### Finding the pressure at which Mo2TeSe2S (P3m1) reaches a target change in volume per atom

This search varies the pressure for Mo2TeSe2S (P3m1) until its change in volume per atom comes within 0.30 % of −9.84 %. Each run uses PBE+D3(BJ) in GPAW 26.7.0. Runs are possible only at 2, 4, 6 and 8 GPa.

The first try uses 6 GPa and yields −8.04 %.

The value lies above the target, and a single point gives no direction. We therefore try 4 GPa and get −5.95 %.

The linear estimate from the last two runs is about 7.7 GPa. We run at 8 GPa, the closest available setting, and get −9.84 %.

The value falls within the tolerance. No further run is needed.

All runs described above appear here in the order of their execution.

| pressure (GPa) | change in volume (%) |
|---|---|
| 6 | −8.04 |
| 4 | −5.95 |
| 8 | −9.84 |